Locating the share of P replaced by As at which TaNbP2 (Cm) reaches a target bulk modulus

For TaNbP2 (Cm), we search for the share of P replaced by As that brings the bulk modulus to 181 GPa within 1 GPa. Each run is a PET-OMat-S calculation in UPET. For this question the available settings are 0, 16.7, 50, 83.3 and 100 %. Intermediate values cannot be run.

The first run, at 83.3 %, gives 173 GPa.

This is too low, and one run does not tell us which way to go, so a second run is made at 50 %. It gives 181 GPa.

That is close enough to the target of 181 GPa, and the search stops after two runs.